**Isotropic strain and the shortest interatomic distance of TiS2 (CdI2 type)**

This search looked for the isotropic strain that brought the shortest interatomic distance of TiS2 (CdI2 type) to 2.427 Å, within 0.003 Å, using PBE+D3(BJ) calculations in the unnamed code. Only -3.01, -2.63, 0, +1.88 and +4.31 % were available as settings for the runs.

The first calculation was done at -2.63 % and gave 2.384 Å.

The last value was too low. The next setting, +1.88 %, was taken from the side indicated by the fact that stretching the lattice lengthens the bonds, and the run gave 2.426 Å. This met the target within the tolerance. In all, two runs were made.